Search over the biaxial strain in the (010) plane for a target volume per atom of SiGe4 (Imma)

At which biaxial strain in the (010) plane does the volume per atom of SiGe4 (Imma) come to 22.535 Å³, within 0.050 Å³? This is determined with PBE in CP2K. Calculations are available for -3, -2, -1 and 0 % only.

Starting at −3 %, a value of 22.229 Å³ is obtained. The result is too low, and stretching a crystal usually gives it more volume. The next setting is therefore −1 %, for which 22.915 Å³ is obtained.

Linear estimation from the last two results gives about −2.1 %. At −2 %, the nearest setting available, 22.561 Å³ is obtained. This is within the tolerance, and the search is ended.